# Pressure as a means of setting the shear modulus of AlH3 (R-3c)

The aim is to find, by calculation with PBEsol in Quantum ESPRESSO 7.5, the pressure for which the shear modulus of AlH3 (R-3c) equals 50.65 GPa within 0.60 GPa. Calculations are available at 0, 1.5, 3, 4.5 and 6 GPa and at no other settings.

The search opens with a run at 3 GPa, which gives 54.14 GPa. With only one value, and that one above the target, the direction of the next step is not yet known. A run at 6 GPa is therefore added, giving 59.82 GPa. Drawing a straight line through the two latest points, one expects the target at roughly 1.2 GPa. At 1.5 GPa, the nearest setting available, the calculation gives 50.93 GPa. That is close enough to the target of 50.65 GPa, so no further run is needed.